I am looking for a crystal among 12 crystals of four elements whose volume per atom is 33.052 Å³, within 0.900 Å³. Each candidate is calculated in turn with PET-OMat-S in UPET. The following table gives the known mean atomic mass for every candidate.

| candidate | mean atomic mass (u) |
|---|---|
| GaInAg2Te4 (I-42m) | 114 |
| ZrTaMo2Si4 (Pmm2) | 72 |
| Ga2In2AsP3 (Fmm2) | 67 |
| TaNb2WP4 (Amm2) | 84 |
| Hf3Ti2CrN6 (Pm) | 64 |
| CoNi2Ru3Si3 (I-4m2) | 63 |
| Zn2CdCo6Si3 (Cmmm) | 57 |
| Ag3Au7Sn2Bi3 (P3m1) | 171 |
| Rb2Sr2I3Cl3 (Pmmm) | 83 |
| Sc2Ni2SnS (R3m) | 60 |
| Ga3InAs2P2 (P3m1) | 67 |
| Sr2ZnWS6 (Fm-3m) | 62 |

Among crystals of four elements, the mean atomic mass and the volume per atom have mostly risen together in earlier results: where the mean atomic mass is higher, the volume per atom is usually larger. The search uses this as a guide.

1. Starting with TaNb2WP4, the volume per atom is 15.678 Å³.
2. The value falls short, so I move to GaInAg2Te4, where the mean atomic mass is higher (114 u). It gives 33.366 Å³.

That matches the target of 33.052 Å³, and the search stops after two runs.